To find the strain along [110] under uniaxial stress that brings the volume per atom of SrB6 (Pm-3m) to 10.330 Å³ (tolerance 0.007 Å³), we ran a series of PBEsol calculations in Quantum ESPRESSO. Within this study, runs can be made at -2.25, -1.5, -0.75 and 0 % and at no other setting.

At 0 %, the initial calculation yields 10.382 Å³. At this stage the result was too high. It is known that stretching a crystal usually gives it more volume, so -1.5 % was chosen next, giving 10.309 Å³. From a straight line through the two most recent points, the target lies at roughly -1.07 %. At -0.75 %, the closest setting available, we obtain 10.345 Å³. Between the adjacent settings -1.5 % and -0.75 % the result passes through the target of 10.330 Å³, yet neither falls within the tolerance. -0.75 % gives the nearest value, 10.345 Å³. Interpolating linearly, the target would be met at about -1.06 %.